The task is to find, among 9 crystals that contain gallium, one with a band gap of 1.2 eV, to within 0.1 eV. Each candidate is calculated separately with vdW-DF3-opt1 in Quantum ESPRESSO.

Previous calculations provide the mean nearest-neighbour distance of each candidate. They are listed in the table below.

```json
[
  {"candidate": "GaInSbAs (Pmc2_1)", "mean nearest-neighbour distance (Å)": 2.585},
  {"candidate": "Ga2GeSe (I-42d)", "mean nearest-neighbour distance (Å)": 2.452},
  {"candidate": "GaN (rock salt)", "mean nearest-neighbour distance (Å)": 2.118},
  {"candidate": "AgGaS2 (R3m)", "mean nearest-neighbour distance (Å)": 2.427},
  {"candidate": "ZnGaNO (Pmc2_1)", "mean nearest-neighbour distance (Å)": 1.921},
  {"candidate": "Ga2O3 (C2/m)", "mean nearest-neighbour distance (Å)": 1.872},
  {"candidate": "GaSe (R3m)", "mean nearest-neighbour distance (Å)": 2.451},
  {"candidate": "AlGa3Bi3As (Pmm2)", "mean nearest-neighbour distance (Å)": 2.651},
  {"candidate": "AlGa3Bi3N (Pmm2)", "mean nearest-neighbour distance (Å)": 2.490}
]
```

For crystals that contain gallium, previous results suggest a simple guide: where the mean nearest-neighbour distance is larger, the band gap is mostly smaller. The candidates are picked with this in mind.

First calculated is Ga2O3, and the result is 2.1 eV.

Since the result lies above the target, we turn to a crystal with a larger mean nearest-neighbour distance. This is GaN, at 2.118 Å, and it gives 0.3 eV.

The last two points, on a straight line, reach the target at a mean nearest-neighbour distance near 1.995 Å. The nearest candidate still untried is ZnGaNO (1.921 Å), which gives 1.2 eV.

This crystal meets the target of 1.2 eV, and the search stops after three runs.